The goal is a band gap of 1.5 eV, within 0.1 eV, found among 15 crystals that contain bismuth. The band gap of each candidate is calculated in turn with PBEsol in the unnamed plane-wave code.

We have the shortest interatomic distance for all candidates from earlier calculations. They are listed here.

| candidate | structure | shortest distance (Å) |
|---|---|---|
| BiP | zinc blende | 2.77 |
| Bi2SO2 | Pnnm | 2.28 |
| Bi2Pt | Pa-3 | 2.78 |
| NiBi3 | Pnma | 2.61 |
| Bi2SiO5 | Cmc2_1 | 1.62 |
| AlBiO3 | cubic perovskite | 1.88 |
| Ba2TaBiO6 | R-3 | 1.99 |
| Bi2Se3 | tetradymite | 2.83 |
| Bi2Te3 | tetradymite | 3.04 |
| Na3Bi | P6_3/mmc | 3.13 |
| ScBi | rock salt | 2.97 |
| InBi | zinc blende | 2.91 |
| Ba2TaBiO6 | C2/m | 1.99 |
| Li3Bi | Fm-3m | 2.88 |
| BiVO4 | I4_1/a | 1.72 |

The choice is guided by earlier results for crystals that contain bismuth. There, crystals with a larger shortest interatomic distance mostly had a smaller band gap.

For NiBi3, the first candidate, the calculation gives 0.0 eV. That is too low, so next is a crystal with a smaller shortest interatomic distance. This is AlBiO3, at 1.88 Å, and it gives 1.5 eV. This crystal meets the target, and we stop.